Using PBE+D3(BJ) in GPAW, we look for the strain along [11-20] under uniaxial stress at which the volume per atom of ScTaTe2Se2 (P3m1) equals 24.65 Å³ to within 0.02 Å³. Keep in mind that calculations are available only at -2, -1, 0, +1 and +2 %, so the answer has to be one of these settings.

A first run at 0 % gives 24.76 Å³. So far the result is too high. Recall that stretching a crystal usually gives it more volume. Following that, we try −2 % next and obtain 24.52 Å³.

A straight line through the last two runs reaches the target at about −0.9 %. The nearest available setting is −1 %, which gives 24.64 Å³. The result lies within the tolerance, and we are done.